## Finding the thickness of a film with (100) faces that gives MgSiO3 (C2/m) a chosen band gap

At which thickness of a film with (100) faces does MgSiO3 (C2/m) reach a band gap of 3.058 eV, within 0.020 eV? We answer this with PBE+D3(BJ) calculations in VASP 6.6.1. Geometries were relaxed with PBE before the runs reported here. Runs can only be done at 5.2, 10.4, 15.6 and 20.8 Å.

We start at 5.2 Å and obtain 2.776 eV. Starting from an extreme setting left just one direction open once the first value proved too low. Next in line is 15.6 Å, which yields 3.123 eV. The target lies between the results at 5.2 Å and 15.6 Å, so the next run is at 10.4 Å. It gives 3.046 eV. This lies within the tolerance of the target, so the search ends after three runs.